Matching a required electron affinity within a set of films that contain oxygen

The task is to pick out, from 12 films that contain oxygen, a crystal whose electron affinity is 4.1 eV within 0.1 eV. Candidates are run one after another with PBE in GPAW 26.7.0.

From previous calculations, the band gap of each candidate is as follows.

```json
[
  {"candidate": "NbAlO4(010)", "crystal structure": "Cmmm", "film": "13.2 Å", "band gap (eV)": 1.7},
  {"candidate": "TiSnPb2O6(100)", "crystal structure": "I4/m", "film": "11.4 Å", "band gap (eV)": 2.0},
  {"candidate": "Zr2Ti2SO7(100)", "crystal structure": "–", "film": "8 Å, S at the surface", "band gap (eV)": 2.7},
  {"candidate": "ZrHfO4(010)", "crystal structure": "Pmmn", "film": "3.6 Å", "band gap (eV)": 3.7},
  {"candidate": "ScInO3(11-20)", "crystal structure": "R3c", "film": "8.2 Å", "band gap (eV)": 1.9},
  {"candidate": "SiO2(100)", "crystal structure": "C222_1", "film": "13.1 Å", "band gap (eV)": 1.6},
  {"candidate": "Ta2O5(010)", "crystal structure": "–", "film": "13 Å, O at the surface", "band gap (eV)": 0.8},
  {"candidate": "TaVO5(010)", "crystal structure": "P2_1/m", "film": "3.7 Å", "band gap (eV)": 1.9},
  {"candidate": "Y2Al2SO5(11-20)", "crystal structure": "–", "film": "11 Å, S at the surface", "band gap (eV)": 3.2},
  {"candidate": "Si2SnO6(001)", "crystal structure": "C2/c", "film": "5.1 Å", "band gap (eV)": 1.9},
  {"candidate": "TiO2(010)", "crystal structure": "Pnma", "film": "9.4 Å", "band gap (eV)": 2.9},
  {"candidate": "GeSnO4(100)", "crystal structure": "I-4m2", "film": "3.9 Å", "band gap (eV)": 2.2}
]
```

Guide for the search: among films that contain oxygen, the band gap and the electron affinity have mostly moved in opposite directions in earlier results, a larger band gap going with a smaller electron affinity.

First candidate: TiO2(010), electron affinity 4.4 eV. The value is too high, so the next pick has a larger band gap. Y2Al2SO5(11-20), with 3.2 eV, gives 4.2 eV. Match found: this is the crystal that was looked for. Search closed.